Finding the biaxial strain in the (001) plane that gives EuBi2BrO4 (P4/mmm) the desired mean nearest-neighbour distance

The aim here is to find the biaxial strain in the (001) plane at which the mean nearest-neighbour distance of EuBi2BrO4 (P4/mmm) reaches 2.4581 Å within 0.0030 Å, using PBE calculations in VASP. Runs are available at -2.4, -1.2, 0, +1.2 and +2.4 % and at no other settings, which means the setting in question can only be one of these.

The initial run is made at -1.2 % and gives 2.4305 Å.

It is known that stretching a crystal usually moves its atoms apart. With the current value too low, this pointed the search toward +1.2 %, and the run there gave 2.4561 Å.

Since the value is within the tolerance, the search ends at this run, having used two runs in total.